At which biaxial strain in the (0001) plane does the mean nearest-neighbour distance of Pt2Si (P-62m) come to 2.4367 Å, to within 0.0030 Å? Calculations with PBEsol in ABINIT 10.8.3 are used to find out. Runs are limited to -2.4, -1.2, 0, +1.2 and +2.4 %.

A first calculation at 0 % yields 2.4249 Å.

Stretching a crystal usually moves its atoms apart, and the value so far is too low. The next run accordingly uses +2.4 % and yields 2.4467 Å.

A linear estimate from the last two points puts the target near +1.3 %. The run at +1.2 %, the closest available setting, gives 2.4361 Å.

This meets the target of 2.4367 Å within the tolerance, and the search stops here.

All runs are summarised below in the order of execution.

| strain (%) | mean nearest-neighbour distance (Å) |
|---|---|
| 0 | 2.4249 |
| 2.4 | 2.4467 |
| 1.2 | 2.4361 |